Which of 14 crystals that contain nickel has a formation energy of -0.414 eV/atom, within 0.030 eV/atom? We calculate the formation energy one candidate at a time with PBE in GPAW. Earlier calculations give the mean nearest-neighbour distance of each candidate, as the following table lists.

| candidate | mean nearest-neighbour distance (Å) |
|---|---|
| CoNi2RuSi8 (Cmmm) | 2.3464 |
| Al2NiPt (Pmn2_1) | 2.5125 |
| NiPtRu2 (P3m1) | 2.5876 |
| NiCu2Ag (P4mm) | 2.5476 |
| MnCdNiAg (P4mm) | 2.7225 |
| CaNiO2 (R-3m) | 2.2106 |
| NbNi2Ge (Pmmn) | 2.5028 |
| NiCu (CsCl type) | 2.4588 |
| NiPtTe2 (P-3m1) | 2.7134 |
| CoNiGe4 (P4/nmm) | 2.4562 |
| Fe2Co3Ni3 (P4mm) | 2.4961 |
| In2Ni3Cu3 (R-3m) | 2.5981 |
| TiAl2Ni (P3m1) | 2.5999 |
| TiAlCoNi (Pmmm) | 2.5147 |

Earlier results for crystals that contain nickel show that those with a larger mean nearest-neighbour distance mostly have a higher formation energy. We use this to guide the choice.

CoNiGe4 comes first. Its formation energy is -0.165 eV/atom. The result exceeds the target. Next comes CoNi2RuSi8, whose mean nearest-neighbour distance is smaller at 2.3464 Å, and it yields -0.378 eV/atom. We need a smaller mean nearest-neighbour distance and take CaNiO2, with 2.2106 Å. It returns -1.713 eV/atom. After three runs, the search stops short of the target of -0.414 eV/atom. Together, the rule and the results place the mean nearest-neighbour distance between 2.2106 Å and 2.3464 Å, but no untried candidate lies in that interval. CoNi2RuSi8 comes closest, at -0.378 eV/atom.